The transverse strain of SiC (zinc blende) is to be brought to 0.424 %, within 0.040 %, by choosing the strain along [110] under uniaxial stress. Calculations use PBE in CP2K 2026.2. Only the settings -3, -1.5, +1.5 and +3 % are available for calculation.

Starting at +1.5 %, the result is -0.211 %. The search has so far given a value that is too low. We used the fact that a crystal that is stretched in one direction usually shrinks across it to choose the next setting. That setting is -3 %. The result is 0.406 %. With 0.406 %, the run at -3 % meets the target of 0.424 %. The search used two runs.